This search looks for the biaxial strain in the (001) plane that brings the minimum direct gap of ZrHfSi2O8 (I-4m2) to 4.89 eV. A deviation of up to 0.01 eV is accepted. All runs use PBE in the unnamed plane-wave code. Runs were possible only at the settings -0.8, 0, +0.8 and +1.6 %.

Run one is at 0 %, with a result of 4.99 eV.

The result is above the target. With only one point, the direction is unknown. A run at +0.8 % gives 4.89 eV.

This value meets the target of 4.89 eV within the tolerance. The search is complete.